Out of 17 crystals of four elements we seek one whose band gap is 4.9 eV to within 0.2 eV, computing the band gap for one candidate at a time with evGW0@r2SCAN in VASP. Lattice and atomic positions were taken from an earlier relaxation carried out with r2SCAN.

As a guide, the mean atomic mass of each candidate, already known, is listed in the following table.

```
candidate           mean atomic mass (u)
Mg3ZnW4N8 (C2/m)                   61.61
AgHgSI (Pmma)                     116.86
InGaZnO4 (R3m)                     44.85
Li4SiGeS6 (P1)                     26.74
Y2CuAgO4 (P-6m2)                   51.65
MgSnPbTe3 (P3m1)                  122.17
YSc2InN4 (C2/m)                    43.71
TaNbBi2O8 (P2)                     68.32
BaCaTi2O6 (P4/mmm)                 36.91
AlBPN (P3m1)                       20.69
ScGaAg2S4 (I-42m)                  57.33
GaAg2BiS4 (I-42m)                  77.84
BaHfAl2O6 (P4/mmm)                 46.58
Al2CuAgO4 (P-6m2)                  36.17
LaAl2BiO6 (P-3m1)                  49.78
Mg2Al3GaO8 (Cm)                    23.38
CaZnC2O6 (R-3)                     22.55
```

The choice of candidates is guided by a trend seen in earlier results for crystals of four elements: where the mean atomic mass is higher, the band gap is mostly smaller.

Starting with LaAl2BiO6, the calculated band gap is 3.5 eV. The result lies below the target, which points to a lower mean atomic mass. The next candidate is Mg2Al3GaO8, with 23.38 u, and it gives 7.1 eV. Joining the last two results by a straight line gives a mean atomic mass of roughly 39.51 u for the target. The nearest candidate left is BaCaTi2O6 (36.91 u), and it gives 3.6 eV. A straight line through the last two results puts the target at a mean atomic mass of about 31.88 u. Of the remaining candidates, Al2CuAgO4 comes nearest (36.17 u), and it gives 2.3 eV. With Al2CuAgO4 the value moved away from the target, contrary to the rule of thumb. The mean atomic mass evidently does not decide everything, and the search goes on. Because the last result falls short of the target, Li4SiGeS6 is taken next for its lower mean atomic mass of 26.74 u. Its result is 4.9 eV. With this the search is complete. This crystal meets the target of 4.9 eV within the tolerance.